The task is to find the strain along [010] under uniaxial stress at which Sc2AlIn3N6 (Amm2) has a transverse strain of 0.994 %, within 0.090 %. I use PET-MAD-S 1.6 calculations in UPET for it. The available runs cover -3, -1.5, +1.5 and +3 %, with nothing in between.

My first run is at −1.5 %. It gives 0.445 %. The value so far is too low. Since a crystal that is stretched in one direction usually shrinks across it, I move to −3 %, which gives 0.942 %. This meets the target 0.994 % within the tolerance, so no further runs are needed.